Here 13 crystals that contain nickel are checked one at a time for a Debye temperature of 264.00 K, to within 9.00 K, using PET-OMat-S in UPET.

The mean atomic mass of every candidate is already known and listed below.

```
candidate       structure  mean atomic mass (u)
MnFeNi6            P4/mmm                    58
TiNi4Mo             F-43m                    63
Co6NiPdSi8             R3                    46
CoNi6Pd            P4/mmm                    65
Zr3NiSi4               Pm                    56
In6NiCu2Ag3Au3         R3                   119
ZrNiPt2Si4             Pm                    82
TiNiSi2            P4/mmm                    41
Fe8Co4Ni3Pd          Pmm2                    60
Co3NiSi3Ge             Pm                    49
Ni3Sn2Sb2            C2/m                    94
TaFeNiPt             P4mm                   123
Co3Ni3W2             Amm2                    90
```

In earlier results for crystals that contain nickel, the Debye temperature was mostly lower where the mean atomic mass was higher. This helps decide which candidate to try. We start with Co3NiSi3Ge and get 496.68 K. The result is too high. We move to Ni3Sn2Sb2, whose mean atomic mass is higher at 94 u, and get 271.72 K. That fits the target of 264.00 K. The crystal is found after two runs.